Candidates from a set of 10 crystals of space group R-3m that contain chlorine are calculated one at a time with PET-MAD-S 1.6 in UPET 0.3.1, until one shows a mean nearest-neighbour distance of 2.6308 Å within 0.0400 Å.

We list the known mean atomic mass of all candidates below.

| candidate | mean atomic mass (u) |
|---|---|
| Li2BrCl | 32.3 |
| BaCaCl2F2 | 47.7 |
| KClF2 | 28.1 |
| Ag2ClF | 67.5 |
| K4TaAlCl12 | 43.9 |
| Li5NCl2 | 15.0 |
| CsNaCl2 | 56.7 |
| Cs2ClF | 80.1 |
| K4BrCl3 | 42.8 |
| CsRbCl2 | 72.3 |

In earlier results for crystals of space group R-3m that contain chlorine, the mean nearest-neighbour distance is mostly larger where the mean atomic mass is higher. This guides which candidate we examine next.

We start with Li5NCl2, whose mean nearest-neighbour distance comes out at 2.1881 Å. Since the result is too low, the next candidate has a higher mean atomic mass. For Li2BrCl (32.3 u), we obtain 2.6261 Å. With this result, the search finds the crystal that matches the target of 2.6308 Å.